Suppose we need a crystal with an effective electron mass of 0.587 mₑ, within 0.020 mₑ, and we have 14 crystals that contain barium to choose from. The effective electron mass is calculated with RPBE in VASP 6.6.1, one candidate at a time. Before these calculations, the crystal structures had already been relaxed with a different method, PBEsol.

For each candidate we also know the band gap from previous calculations. These values are collected in the following table.

```
candidate              band gap (eV)
Ba10P5Br4Cl (R-3m)             1.267
BaSrTi2O6 (P4/mmm)             1.844
Ba3HfTi2O9 (P4mm)              1.827
BaCa2As2 (Cmc2_1)              0.722
BaSrAs4O12 (P2/m)              3.518
Ba3Ti2SnO9 (P4/mmm)            1.854
BaSrP4O12 (P2/m)               5.514
BaInAs (P3m1)                  0.535
BaSrBi4O12 (P2/m)              1.518
Ba3CaNb2O9 (P6_3/mmc)          3.284
BaSrZr2O6 (P4/mmm)             3.363
BaB2S4 (Cc)                    2.712
RbBaI3 (Pnma)                  3.805
Ba3ZrTi2O9 (P4mm)              1.864
```

A helpful pattern comes from earlier results for crystals that contain barium: when the band gap is larger, the effective electron mass is mostly larger too. We use this to decide where to look.

The first candidate is Ba3Ti2SnO9, and the calculation gives an effective electron mass of 0.647 mₑ. This is too high, so we next try a crystal with a smaller band gap: Ba10P5Br4Cl, whose band gap is 1.267 eV. It gives 0.470 mₑ. A linear estimate from the last two results gives a band gap of about 1.655 eV. The closest remaining candidate is BaSrBi4O12, at 1.518 eV. The result is 0.442 mₑ. The rule of thumb did not work for BaSrBi4O12, whose result lies further from the target. The band gap is evidently not the whole story, and we keep searching. To bring the value up toward the target, we pick a crystal with a larger band gap, namely BaSrTi2O6 with 1.844 eV. It yields 0.586 mₑ. Since this result falls within the tolerance, we have found the crystal that matches 0.587 mₑ, after four runs.